**Finding the share of Te replaced by Se that gives PbTe (rock salt) a chosen mean nearest-neighbour distance**

This search looks for the share of Te replaced by Se that gives PbTe (rock salt) a mean nearest-neighbour distance of 3.2103 Å, to within 0.0100 Å. Each run is an LAK calculation in VASP. Runs can be made at 0, 25, 50, 75 and 100 % only.

The search starts at 25 %. This gives 3.3040 Å. This is too high. One run does not show which way to go. A second run is made at 0 %. It gives 3.3481 Å. A straight line through the last two runs reaches the target at about 78 %. The nearest available setting is 75 %. It gives 3.2073 Å. The result lies within the tolerance. No further runs were needed.